A crystal with the wanted formation energy among crystals that contain germanium

We looked for a crystal with a formation energy of -1.65 eV/atom, give or take 0.07 eV/atom, among 11 crystals that contain germanium. Candidates were calculated one by one with PBE in CP2K. Earlier calculations have already provided the volume per atom for all candidates. They are:

```
candidate   structure  volume per atom (Å³)
Ge5Sn3           P3m1                  28.8
TaNiSiGe           Pm                  14.8
Ge4Te3Se        Pm-3m                  26.3
Ge6SnTe6Se         Cm                  28.3
GeSnO4          P-4m2                  11.3
Ge3Sn             R3m                  27.1
ZrSiGe2         P-4m2                  25.6
AlInGeSnO6         R3                  12.2
ZrGe        NiAs type                  21.7
Pt2SiGe        P2_1/m                  16.2
TiGeO3           Amm2                  12.7
```

Since earlier results for crystals that contain germanium show a larger volume per atom mostly going with a higher formation energy, the search follows that pattern when choosing candidates. A first calculation for Ge4Te3Se gives a formation energy of -0.13 eV/atom. Since that is too high, we pick AlInGeSnO6, whose volume per atom is smaller at 12.2 Å³. Its result is -1.68 eV/atom. This is the crystal the search was after, found after two runs.